Here we search for the pressure that brings the Fermi velocity of Cu (fcc) to 11.20 ×10⁵ m/s within 0.01 ×10⁵ m/s, using LDA in Quantum ESPRESSO. Our choice is restricted to 0, 1.5, 3 and 6 GPa, because these are the only settings at which a run can be done.

We start at 3 GPa and obtain 11.15 ×10⁵ m/s. That is too low, and from a single run we cannot tell which way to go. A second run at 0 GPa gives 11.11 ×10⁵ m/s. Drawing a straight line through the last two points, we expect the target at about 6.7 GPa. At 6 GPa, the nearest setting we can use, the result is 11.20 ×10⁵ m/s. Since this lies within the tolerance, we stop here.

The following table summarises the runs discussed so far, from first to last.

<table>
<tr><th>pressure (GPa)</th><th>mean Fermi velocity (×10⁵ m/s)</th></tr>
<tr><td>3</td><td>11.15</td></tr>
<tr><td>0</td><td>11.11</td></tr>
<tr><td>6</td><td>11.20</td></tr>
</table>